The biaxial strain in the (0001) plane at which the volume per atom of GaInO3 (P6_3/mmc) equals 11.336 Å³ within 0.020 Å³ is sought. Calculations are carried out with PBEsol in VASP. The available settings are limited to -2, -1, 0, +1 and +2 %, and no runs are possible at other values.

The initial setting is 0 %, for which the calculation gives 11.575 Å³. The value obtained so far is too high. Since stretching a crystal usually gives it more volume, the next run is made with -2 %, which gives 11.327 Å³. The target is thereby met within the tolerance, so no further runs are made. For a result of exactly 11.336 Å³, interpolation between the runs gives a setting of approximately -1.93 %.